### Biaxial strain in the (001) plane needed for the target band gap of ZrTiO4 (Pmma)

At which biaxial strain in the (001) plane does the band gap of ZrTiO4 (Pmma) come to 3.86 eV, within 0.03 eV? We answer this with HSE06 calculations in the unnamed plane-wave code. Before these calculations, all structures had been relaxed with PBEsol. At present, runs can be done only at -4.5, -3, -1.5 and 0 %.

We start at −1.5 % and obtain 3.71 eV.

The value is too low, but a single run cannot tell which way to move. At −4.5 % we get 4.07 eV.

By a straight line through the last two points, the target lies near −2.7 %. At −3 %, the closest available, the result is 3.88 eV.

This is within tolerance of the target, so the search ends.